We search 8 crystals of space group P4/mmm for one with an elastic constant C44 of 8.56 GPa, give or take 0.30 GPa, running PBE+D3 in CP2K for one candidate at a time.

Earlier calculations give the formation energy for each candidate, listed in the table below.

| candidate | formation energy (eV/atom) |
|---|---|
| Li4PbSe2I2 | -1.1027 |
| LiAgBrCl | -1.1577 |
| SrLi4Se2I2 | -1.4594 |
| CaLi4Se2I2 | -1.4512 |
| BaLi4Se2I2 | -1.4455 |
| Cs2IBr | -1.9757 |
| Rb2IBr | -1.9152 |
| K2IBr | -1.8678 |

Among crystals of space group P4/mmm, a higher formation energy mostly goes with a higher elastic constant C44, according to earlier results. The search uses this to pick candidates. We begin the search at BaLi4Se2I2, which yields 5.17 GPa. We need a higher value and turn to Li4PbSe2I2, with a higher formation energy of -1.1027 eV/atom. It returns 8.62 GPa. That matches 8.56 GPa, and the search ends with this crystal after two runs.